We look for the pressure that brings the density of GaN (zinc blende) to 6.19 g/cm³, allowing a tolerance of 0.01 g/cm³. The calculations use PBEsol in Quantum ESPRESSO 7.5. Since calculations could be done at 0, 2, 4, 6 and 8 GPa only, the question must be answered among these values.

At 0 GPa, the starting point, the result is 6.11 g/cm³. Because pressure raises the density and the current value is too low, the search moves to 4 GPa. The result there is 6.23 g/cm³. A straight line through the last two runs reaches the target at about 2.7 GPa. The nearest available setting is 2 GPa, which gives 6.17 g/cm³. Here the search finds no suitable setting. 6.19 g/cm³ falls between the results of 2 GPa and 4 GPa, two neighbouring settings, and both lie outside the tolerance. The closest result is that of 2 GPa, namely 6.17 g/cm³, and a linear interpolation suggests 2.7 GPa.

The runs described above are listed below in the order in which they were carried out.

| pressure (GPa) | density (g/cm³) |
|---|---|
| 0 | 6.11 |
| 4 | 6.23 |
| 2 | 6.17 |